The aim is to find which of 8 films with (110) faces has a surface energy of 0.4 J/m² within 0.1 J/m². Calculations with LDA in VASP treat the candidates one after the other. The table below gives the mean nearest-neighbour distance of every candidate from earlier calculations.

\begin{tabular}{lrrr}
\hline
candidate & crystal structure & film & mean nearest-neighbour distance (Å) \\
\hline
Cu(110) & fcc & 5.0 Å & 2.4202 \\
MnNi2Sb(110) & Heusler & 6.2 Å & 2.4892 \\
Al2CuRu(110) & P4/mmm & 6.4 Å & 2.5275 \\
AlP(110) & zinc blende & 9.7 Å & 2.3310 \\
CdTe(110) & zinc blende & 6.8 Å & 2.7432 \\
GaSb(110) & zinc blende & 6.5 Å & 2.6227 \\
Fe2CoNi(110) & P4/mmm & 3.4 Å & 2.3684 \\
BP(110) & zinc blende & 9.5 Å & 1.9136 \\
\hline
\end{tabular}

The choice of candidates follows a trend seen in earlier results for films with (110) faces. In these, a larger mean nearest-neighbour distance usually comes with a lower surface energy. MnNi2Sb(110) comes first, with a calculated surface energy of 1.4 J/m². This is too high, so we turn to a crystal with a larger mean nearest-neighbour distance: GaSb(110), with a mean nearest-neighbour distance of 2.6227 Å, gives 0.7 J/m². A straight line through the last two results puts the target at a mean nearest-neighbour distance of about 2.6799 Å. Of the remaining candidates, CdTe(110) comes closest (2.7432 Å) and gives 0.4 J/m². This makes it the crystal sought, and the search stops here.